Search over 12 crystals of three elements for an effective hole mass of 2.706 mₑ, to within 0.080 mₑ. Calculations: optB88-vdW in CP2K 2026.2, one crystal at a time. The crystal structures used here come from relaxations done with r2SCAN+D3(BJ).

The candidates and their band gaps, known from earlier runs:

| candidate | structure | band gap (eV) |
|---|---|---|
| Mo2Se3S | Pmn2_1 | 0.82 |
| W3Se2S4 | Cm | 0.99 |
| WAsBr | P6_3mc | 0.67 |
| W2Se3S | Pmc2_1 | 0.95 |
| CaPbF4 | P4/nmm | 4.13 |
| SrPbF4 | P4/nmm | 4.20 |
| Zr2HfS6 | P-3m1 | 0.90 |
| HfSnS4 | P-3m1 | 1.08 |
| W4SeS7 | Cm | 0.97 |
| Ga5InTe6 | Cm | 0.89 |
| Sb2S2O | C2/m | 1.18 |
| Ga3InSe4 | Cm | 0.62 |

Past results for crystals of three elements: where the band gap is larger, the effective hole mass is mostly larger too. Choosing candidates on that basis.

1. Began with CaPbF4 and got 2.348 mₑ.
2. Result below target. Next candidate SrPbF4, whose band gap of 4.20 eV is larger. It gives 2.666 mₑ.

This is the crystal sought (target 2.706 mₑ). Search stopped after two runs.